For SiO2 (rutile), the elastic constant C33 depends on pressure. The aim is a value of 801.98 GPa, within 4.00 GPa. The calculations are done with PBEsol in VASP. The settings at which a calculation may be performed are restricted to 0, 4, 8 and 16 GPa.

The search begins at 0 GPa. There the value is 716.27 GPa. The first run used a setting at one end of the range. Its result was too low. Only settings on one side remain. The next run uses 4 GPa. It gives 738.48 GPa. A linear estimate puts the target near 15.4 GPa. The nearest setting available is 16 GPa. There the result is 803.38 GPa. The value is close enough to the target. No further runs are needed.